### Determination of the strain along [001] under uniaxial stress that yields a prescribed transverse strain in FeCoNi2 (Pmm2)

The aim is a transverse strain of 0.149 % for FeCoNi2 (Pmm2), with a tolerance of 0.030 %. The required strain along [001] under uniaxial stress is located by a series of MEAM calculations in LAMMPS. The settings considered here are restricted to -1, -0.5, +0.5 and +1 %.

At +1 %, a value of -0.344 % is obtained.

It is known that a crystal that is stretched in one direction usually shrinks across it. With the current value too low, the calculation was therefore repeated at -0.5 %, which yielded 0.162 %.

With this value, the target of 0.149 % is met within the tolerance, so the search was ended after two runs.

By interpolation between the runs, the target of exactly 0.149 % is placed at about -0.461 %.